### Biaxial strain in the (0001) plane as a means of setting the density of Ge2Sb2Te5 (P-3m1)

At which biaxial strain in the (0001) plane does the density of Ge2Sb2Te5 (P-3m1) come to 6.21 g/cm³, within 0.01 g/cm³? This question is addressed by rev-vdW-DF2 calculations performed with VASP. No settings other than -1.5, -0.75, 0, +0.75 and +1.5 % were included in the calculations.

The first calculation, at 0 %, gives 6.28 g/cm³. The result to date is too high. It is established that stretching a crystal usually lowers its density, so the search continues with +1.5 %, for which a value of 6.19 g/cm³ is obtained. The target lies between the results at 0 % and +1.5 %, so the next run is at +0.75 %, which yields 6.24 g/cm³. The target of 6.21 g/cm³ is bracketed by the neighbouring settings +0.75 % and +1.5 %, but both results lie outside the tolerance. The best available setting is +1.5 %, which gives 6.19 g/cm³, and a straight-line interpolation puts the target at approximately +1.20 %.